A crystal with a prescribed lattice parameter a from among crystals of space group R3 that contain oxygen

Which of 12 crystals of space group R3 that contain oxygen reaches a lattice parameter a of 5.12 Å, within 0.01 Å? To answer this, I computed the lattice parameter a of one candidate at a time with revPBE in GPAW 26.7.0.

The following table lists the mean atomic mass, already known for every candidate.

<table>
<tr><th>candidate</th><th>mean atomic mass (u)</th></tr>
<tr><td>AlGa2InO6</td><td>37.7</td></tr>
<tr><td>Al2GaInO6</td><td>33.5</td></tr>
<tr><td>Li2TaNbO6</td><td>38.4</td></tr>
<tr><td>ScAlGa2O6</td><td>30.7</td></tr>
<tr><td>ScGaIn2O6</td><td>44.0</td></tr>
<tr><td>YAl2GaO6</td><td>30.9</td></tr>
<tr><td>Li2TaPO6</td><td>32.2</td></tr>
<tr><td>LuAlGa2O6</td><td>43.7</td></tr>
<tr><td>ScAl2InO6</td><td>31.0</td></tr>
<tr><td>ScAl2GaO6</td><td>26.5</td></tr>
<tr><td>Li2TaSbO6</td><td>41.3</td></tr>
<tr><td>LuAl2GaO6</td><td>39.5</td></tr>
</table>

The choice of candidates was guided by earlier results for crystals of space group R3 that contain oxygen, in which a higher mean atomic mass was mostly accompanied by a larger lattice parameter a.

I started the search with YAl2GaO6, whose lattice parameter a came out as 5.19 Å. The result lies above the target, which calls for a lower mean atomic mass. I took ScAl2GaO6, at 26.5 u, and its calculation gave 5.04 Å. A straight line through the last two results puts the target at a mean atomic mass of about 28.8 u. Of the remaining candidates, ScAlGa2O6 comes closest, at 30.7 u, and it gave 5.11 Å. The crystal thus meets the criterion, and the search was complete after three runs.